One at a time, 15 crystals of space group P-6m2 are calculated with PBE in VASP until one reaches a Debye temperature of 466 K, within 20 K.

From earlier calculations, the candidates have the following mean nearest-neighbour distances:

| candidate | mean nearest-neighbour distance (Å) |
|---|---|
| ZrHfN2 | 2.278 |
| LuGaIn2O6 | 2.087 |
| NaLiHg | 3.021 |
| LiScO2 | 2.063 |
| SiGe | 2.399 |
| ZrWC2 | 2.227 |
| TaInO2 | 2.210 |
| NaAuHg | 2.987 |
| AgSn3 | 3.105 |
| ScGaIn2O6 | 2.059 |
| Cs3Br2Cl | 3.629 |
| Y2Te2Se | 2.954 |
| Zr3MoN4 | 2.239 |
| Ta2Nb3N5 | 2.234 |
| ScV2BrN2 | 2.115 |

For crystals of space group P-6m2, earlier results show mean nearest-neighbour distance and Debye temperature mostly moving in opposite directions. A larger mean nearest-neighbour distance therefore points to a lower Debye temperature.

The first run, on NaAuHg, yields 114 K.

Too low, so the search moves to a smaller mean nearest-neighbour distance and takes LuGaIn2O6 (2.087 Å), which yields 389 K.

A smaller mean nearest-neighbour distance should raise the result, so ScGaIn2O6 (2.059 Å) follows and gives 476 K.

This crystal is the one sought, and the search ends.